We look for the biaxial strain in the (001) plane that brings the volume per atom of C (diamond) to 5.47 Å³, with a tolerance of 0.01 Å³, using r2SCAN+D3(BJ) calculations in VASP 6.6.1. Calculations can only be run at the following settings: -2.25, -1.5, -0.75 and 0 %.

A first run at 0 % yields 5.62 Å³. The value so far is too high. Since stretching a crystal usually gives it more volume, the next setting should be -1.5 %, which gives 5.47 Å³. The target of 5.47 Å³ is met within the tolerance, and the search ends here.